### Finding the biaxial strain in the (0001) plane that gives Cd2TeS (P3m1) a chosen maximum zone-centre phonon frequency without LO shift

At which biaxial strain in the (0001) plane does the maximum zone-centre phonon frequency without LO shift of Cd2TeS (P3m1) reach 340.3 cm⁻¹, to within 1.0 cm⁻¹? We answer this with Stillinger-Weber calculations in LAMMPS. Runs are possible only at the following settings: 0, +1.5, +3 and +4.5 %.

At 0 %, the first result is 347.5 cm⁻¹. Starting from an extreme setting gave a value that is too high. That leaves settings on one side only, and the next run, with +3 %, gives 332.4 cm⁻¹. From the last two runs, a linear estimate places the target at about +1.4 %. At +1.5 %, the nearest available setting, we obtain 340.2 cm⁻¹. The result lies within the tolerance, and the search is done after three runs.